At what biaxial strain in the (001) plane does the mean nearest-neighbour distance of Zn3BiP (Pmm2) come to 2.517 Å, within a tolerance of 0.001 Å? Calculations with WC in SIESTA 5.4.2 are used to find out. For this question the available runs cover 0, +0.8, +1.6 and +2.4 % only.

The search begins at 0 %, where the result is 2.513 Å. So far the result is too low. It is known that stretching a crystal usually moves its atoms apart, so +0.8 % is the natural next step, and it gives 2.517 Å. This meets the target of 2.517 Å within the tolerance, and the search is complete.